## Tuning the band gap of CdS (zinc blende) through the strain along [110] under uniaxial stress

This search targets a band gap of 0.79 eV (within 0.01 eV) for CdS (zinc blende) by varying the strain along [110] under uniaxial stress. All runs use optB88-vdW in CP2K. I could only run calculations at 0, +1, +2 and +3 %, so the answer is restricted to these settings.

I begin at 0 %, where I find 0.88 eV. I began at an extreme of the setting range and obtained a value above the target. That left settings on one side only, and I continued with +2 %, which yielded 0.82 eV. Following a straight line through the last two runs, the target should lie near +3.0 %. The nearest available setting, +3 %, gives 0.79 eV. This matches the target of 0.79 eV within the tolerance, so I stopped the search after three runs.